Finding the biaxial strain in the (110) plane that gives ZrHfSi2O8 (I-4m2) the wanted strain normal to the plane

Problem: at which biaxial strain in the (110) plane does the strain normal to the plane of ZrHfSi2O8 (I-4m2) reach -1.26 %, to within 0.20 %? We answer this with PBEsol calculations in VASP. Keep in mind that calculations are available only at -2, -1, +1 and +2 %, so the answer has to be one of these settings.

The calculation at -2 % comes out at 2.39 %.

So far the result is too high. Recall that a crystal that is stretched in a plane usually gets thinner across it. Following that, we try -1 % next and obtain 1.19 %.

Fitting a straight line to the last two results suggests +1.0 %. Rounding to the nearest available setting, we run +1 % and get -1.18 %.

The target is met within the tolerance, and the search is complete.

To close, the table shows all runs in the order in which they were made.

```
strain (%)  normal strain (%)
-2                       2.39
-1                       1.19
1                       -1.18
```